This search examines 15 crystals that contain tungsten for a formation energy of -0.82 eV/atom, with a tolerance of 0.05 eV/atom. Each candidate is calculated individually with SevenNet-l3i5, using SevenNet. The table below lists the mean nearest-neighbour distance of the candidates, taken from earlier calculations.

```json
[
  {"candidate": "HfTaW4", "structure": "F-43m", "mean nearest-neighbour distance (Å)": 2.8234},
  {"candidate": "Ag3W4", "structure": "Fmm2", "mean nearest-neighbour distance (Å)": 2.7344},
  {"candidate": "TaV2W3", "structure": "Cmmm", "mean nearest-neighbour distance (Å)": 2.6416},
  {"candidate": "NiPtW2", "structure": "Pmmm", "mean nearest-neighbour distance (Å)": 2.6607},
  {"candidate": "Zr2Nb2ReW", "structure": "C2/m", "mean nearest-neighbour distance (Å)": 2.8822},
  {"candidate": "TiWSi2Ge2", "structure": "F222", "mean nearest-neighbour distance (Å)": 2.5820},
  {"candidate": "VWN", "structure": "R3m", "mean nearest-neighbour distance (Å)": 2.0574},
  {"candidate": "WSiGe", "structure": "I4mm", "mean nearest-neighbour distance (Å)": 2.6622},
  {"candidate": "W2Mo", "structure": "C2/m", "mean nearest-neighbour distance (Å)": 2.7443},
  {"candidate": "Ag3W", "structure": "I4/mmm", "mean nearest-neighbour distance (Å)": 2.8872},
  {"candidate": "K2WBr3Cl3", "structure": "Fmm2", "mean nearest-neighbour distance (Å)": 2.7051},
  {"candidate": "Al5CuWMo", "structure": "P4/mmm", "mean nearest-neighbour distance (Å)": 2.6847},
  {"candidate": "W5Mo", "structure": "Cmmm", "mean nearest-neighbour distance (Å)": 2.7517},
  {"candidate": "CrW3B8", "structure": "P3m1", "mean nearest-neighbour distance (Å)": 1.9246},
  {"candidate": "TiWN2", "structure": "P-6", "mean nearest-neighbour distance (Å)": 2.0261}
]
```

For crystals that contain tungsten, earlier results indicate that the formation energy is mostly higher where the mean nearest-neighbour distance is larger. This trend is used to choose the next candidate. The first candidate is NiPtW2, with a calculated formation energy of -0.09 eV/atom. This is too high, so a crystal with a smaller mean nearest-neighbour distance is taken next. The choice is TiWN2, with a mean nearest-neighbour distance of 2.0261 Å, and it gives -0.85 eV/atom. This crystal therefore meets the target of -0.82 eV/atom, and the search concludes after two runs.